This section determines the biaxial strain in the (0001) plane at which HgTe (P3_221) attains a band gap of 1.02 eV, with a tolerance of 0.02 eV. All runs use HSE06@PBE in GPAW. Before these calculations, the structures were relaxed with PBE. Only the settings -2, -1, 0, +1 and +2 % can be computed.

The first run, at 0 %, gives 1.15 eV. This is too high. One run does not show which way to go, so a second run follows at +1 %. It gives 1.24 eV. The last two runs define a straight line. It meets the target at roughly −1.4 %, so the next run is at −1 %. The value is 1.07 eV. A straight line through the last two runs reaches the target at about −1.6 %. The nearest available setting is −2 %, and it gives 1.01 eV. This meets the target of 1.02 eV within the tolerance. The search stops after four runs.

All of these runs are collected in the following table. They appear in the order in which they were carried out.

```
strain (%)  band gap (eV)
0                    1.15
1                    1.24
−1                   1.07
−2                   1.01
```